## Finding the strain along [001] under uniaxial stress that gives CrGe2S3 (Immm) the wanted uniaxial stress

At what strain along [001] under uniaxial stress does the uniaxial stress of CrGe2S3 (Immm) come to 1.4 GPa (within 0.2 GPa)? To find out, we ran PBEsol calculations in VASP 6.6.1. Runs can only be done at the following settings: -2.4, -1.2, +1.2 and +2.4 %.

Starting at +2.4 %, we get 1.7 GPa.

The value so far is too high. Since more stretching needs more tensile stress, the next setting to try is +1.2 %, and it gives 0.9 GPa.

This search finishes without a setting inside the tolerance. The closest result is 1.7 GPa, from +2.4 %. The target of 1.4 GPa falls between the results of the neighbouring settings +1.2 % and +2.4 %, and a straight-line estimate places it near +1.9 %.